Among 14 crystals that contain oxygen, a crystal with a mean nearest-neighbour distance of 1.910 Å (tolerance 0.020 Å) was sought. Each candidate was calculated in turn with MACE-MPA-0+D3(BJ) in MACE. Known values of the mean atomic mass for the candidates are tabulated below.

| candidate | structure | mean atomic mass (u) |
|---|---|---|
| TaNbO5 | I4mm | 50.6 |
| CaSc2TiO6 | Imm2 | 27.4 |
| SrY2TiO6 | R32 | 40.9 |
| LaLuO3 | Pnma | 72.4 |
| CaZrAl2O6 | R32 | 28.1 |
| TaNb2VO10 | Cm | 41.3 |
| Ba3HfTi2O9 | Amm2 | 55.3 |
| Al2O3 | Ia-3 | 20.4 |
| K2HgO2 | I4/mmm | 62.2 |
| SiGeO4 | C2/c | 27.5 |
| Sc2HfSiO7 | Cm | 37.1 |
| Si2GeSnO8 | C2 | 31.3 |
| ScSn2BiO6 | Imm2 | 58.7 |
| ScTaO4 | P2/c | 48.3 |

Previous results for crystals that contain oxygen had shown that a higher mean atomic mass was mostly accompanied by a larger mean nearest-neighbour distance, and the next pick was based on this.

ScTaO4 was calculated first. Its mean nearest-neighbour distance came out at 1.959 Å. The value was above the target. TaNb2VO10 followed, with a lower mean atomic mass of 41.3 u, and yielded 1.895 Å. The result met the target of 1.910 Å within the tolerance, so this was the crystal being sought.